## Minimum direct gap of ZnCdHgTe3 (Imm2) as a function of thickness of a film with (010) faces

The question here is at which thickness of a film with (010) faces the minimum direct gap of ZnCdHgTe3 (Imm2) reaches 1.63 eV, within 0.05 eV. We answer it with calculations using GLLB-SC in GPAW 26.7.0. The crystal structures were relaxed beforehand with a different method, PBE. Calculations are available only at the following settings: 4.6, 6.9, 9.2 and 11.4 Å.

Starting at 6.9 Å, we obtain 2.00 eV.

That is too high, and one run alone does not show which way to go, so a second run is made at 4.6 Å. It gives 2.54 eV.

The last step went the wrong way, so the next run is at 9.2 Å, on the other side. It gives 1.86 eV.

The step helped but did not reach the target, so we continue in the same direction to 11.4 Å. The result is 1.63 eV.

That is close enough to the target of 1.63 eV, and the search ends after four runs.